## Which share of Lu replaced by Sc gives Lu3TaO7 (C222_1) the lattice parameter b we want?

The task is to find the share of Lu replaced by Sc at which Lu3TaO7 (C222_1) has a lattice parameter b of 10.1045 Å, within 0.0020 Å. I use MACE-MPA-0 in MACE for the calculations. For this exercise, runs are possible at 0, 33.3, 66.7, 83.3 and 100 % only.

Starting at 100 %, I obtain 10.0890 Å.

Too low on the first run, at a setting that cannot be pushed further: so the remaining candidates all lie on one side. The next run uses 66.7 % and gives 10.1049 Å.

This meets the target of 10.1045 Å within the tolerance, and the search stops.